**Screening crystals of space group R3m by maximum atomic spin moment**

Goal: find, among 10 crystals of space group R3m, a crystal whose maximum atomic spin moment is within 0.1 μB of 4.7 μB. The maximum atomic spin moment of each candidate is calculated separately with PBE in SIESTA 5.4.2. Earlier calculations give the volume per atom of each candidate, listed below.

\begin{tabular}{lr}
\hline
candidate & volume per atom (Å³) \\
\hline
CoAgBr2 & 25.11 \\
CdNiS2 & 20.88 \\
Mn2PBr & 25.13 \\
FeAuSe2 & 24.34 \\
MnCdSe2 & 27.93 \\
Zn4CuO5 & 12.30 \\
FeAsO3 & 13.76 \\
MnCdS2 & 24.16 \\
MnInO3 & 12.17 \\
AlCoAg & 14.66 \\
\hline
\end{tabular}

The search draws on a trend seen earlier for crystals of space group R3m: a larger volume per atom mostly comes with a larger maximum atomic spin moment.

1. The first candidate is MnCdS2, with a maximum atomic spin moment of 4.5 μB.
2. Since the value is below the target, the next candidate has a larger volume per atom: CoAgBr2 at 25.11 Å³, giving 1.9 μB.
3. For CoAgBr2, the rule of thumb fails: the result moved away from the target. The volume per atom alone does not settle the matter, so the search goes on. To bring the value up, MnCdSe2 is chosen for its larger volume per atom of 27.93 Å³. It yields 4.7 μB.

The search ends with MnCdSe2, whose value of 4.7 μB is within tolerance.